Which biaxial strain in the (100) plane gives Co3NiCu4 (C2) a volume per atom of 11.32 Å³, within 0.02 Å³? To find out, we calculate the volume per atom with EAM in LAMMPS at several settings. The choice is restricted to -1, -0.5, 0, +0.5 and +1 %, since these are the only settings at which a run can be made.

At 0 %, the starting point, the result is 11.41 Å³. So far the value is too high. Physics gives a clear hint here: stretching a crystal usually gives it more volume. Following that hint, we move to -1 % and obtain 11.25 Å³. By a straight-line estimate from the two latest runs, we need about -0.56 %. The closest setting is -0.5 %, which gives 11.33 Å³. This result lies within the tolerance, which completes the search.